To identify which of 11 crystals of three elements has a band gap of 2.15 eV within 0.10 eV, we calculate the candidates one at a time with SCAN+rVV10 in VASP 6.6.1. Earlier calculations provide the mean nearest-neighbour distance for every candidate, as the following table shows.

| candidate | structure | mean nearest-neighbour distance (Å) |
|---|---|---|
| Cd2TeS | P-4m2 | 2.626 |
| HfVF6 | Fm-3m | 1.989 |
| CdSiAs2 | I-42d | 2.427 |
| TiBiO3 | R-3c | 2.092 |
| Zn3HgSe4 | P-4m2 | 2.469 |
| HgPbTe2 | P4/mmm | 3.116 |
| MgHfN2 | I4_1/amd | 2.181 |
| In3AsP2 | P-4m2 | 2.564 |
| Al3AsP2 | I-4m2 | 2.384 |
| ScVO4 | I4_1/amd | 1.773 |
| CaHF | half-Heusler | 2.345 |

We rely on earlier results for crystals of three elements, in which a larger mean nearest-neighbour distance mostly accompanies a smaller band gap, to select among the candidates.

The first candidate, ScVO4, gives 2.99 eV.

Since the result is too high, the next candidate has a larger mean nearest-neighbour distance. For HfVF6 (1.989 Å), we obtain 2.21 eV.

The result identifies this crystal as the one sought.